### Finding a crystal with a given bulk modulus among crystals of the CsCl type

Calculations with r2SCAN in VASP were run on 15 crystals of the CsCl type, one at a time, to find one whose bulk modulus reached 132.5 GPa within 7.0 GPa. Values of mean nearest-neighbour distance from earlier calculations, one per candidate:

```
candidate	mean nearest-neighbour distance (Å)
TaCo	2.6606
LaTe	3.4160
CsCl	3.5875
MgAg	2.8575
ZrRu	2.8237
MgAu	2.8290
ThP	3.0807
YCu	3.0038
LaCd	3.3988
MgRh	2.6745
ScCu	2.8083
FeCo	2.4574
CsBr	3.7458
ScAu	2.9330
ScAg	2.9620
```

The next candidate was chosen using earlier results for crystals of the CsCl type, in which a larger mean nearest-neighbour distance mostly came with a lower bulk modulus. A first calculation on YCu gave a bulk modulus of 75.0 GPa. Result too low. Moved to a smaller mean nearest-neighbour distance with TaCo (2.6606 Å): 220.4 GPa. The last two results, joined by a straight line, placed the target near a mean nearest-neighbour distance of 2.8681 Å. The nearest candidate left, MgAg at 2.8575 Å, was run next and gave 71.4 GPa. Fitting a straight line to the last two results pointed to a mean nearest-neighbour distance of about 2.7768 Å. Next was ScCu, with 2.8083 Å, the nearest available. Result: 96.0 GPa. Too low, so a crystal with a smaller mean nearest-neighbour distance was taken next: MgRh (mean nearest-neighbour distance 2.6745 Å). It gave 129.8 GPa. The value fell within the tolerance, so the search ended with this crystal.